Goal: find which of 14 crystals of space group Imm2 has a minimum optical phonon frequency of 123 cm⁻¹, within 9 cm⁻¹. The minimum optical phonon frequency is calculated for one candidate at a time with PET-OMat-S in UPET.

The candidates, with bulk modulus as known from earlier calculations:

```
candidate	bulk modulus (GPa)
LaNdAl2Si2	80.28
GeSn5C4	92.58
ZrNb2CN2	265.62
Ta2GeTe	141.41
Cs2MnFeS4	15.26
NiIrRuSi6	160.65
TiTa2IrO8	222.70
VWN2	364.36
Hg5TeSe3S	40.00
CoCuAg	123.99
AlWN2	270.78
ZrVN2	242.00
Cd3TeSeS	43.23
Al5As2P3	75.69
```

In crystals of space group Imm2, bulk modulus is a useful guide, since earlier results mostly pair a higher bulk modulus with a higher minimum optical phonon frequency.

Starting with Al5As2P3: 81 cm⁻¹.

That is below the target, so the next candidate should have a higher bulk modulus: CoCuAg, whose bulk modulus is 123.99 GPa. It gives 128 cm⁻¹.

The search ends here, with this crystal as the answer.